### Setting the in-plane stress of ZrWBi2O8 (C2) through the biaxial strain in the (010) plane

Using MACE-MPA-0 in MACE, I looked for the biaxial strain in the (010) plane that brings the in-plane stress of ZrWBi2O8 (C2) to 2.609 GPa, to within 0.600 GPa. Keep in mind that we can run it at -2.4, -1.2, +1.2 and +2.4 %, and at no other setting.

Starting at -1.2 %, the result was -2.957 GPa.

The value so far is too low. Since more stretching needs more tensile stress, the next setting belongs on the side that corrects this, so I tried +1.2 %, which gives 2.757 GPa. That meets the target within the tolerance, so there was no need to go further. In all, the search used two runs.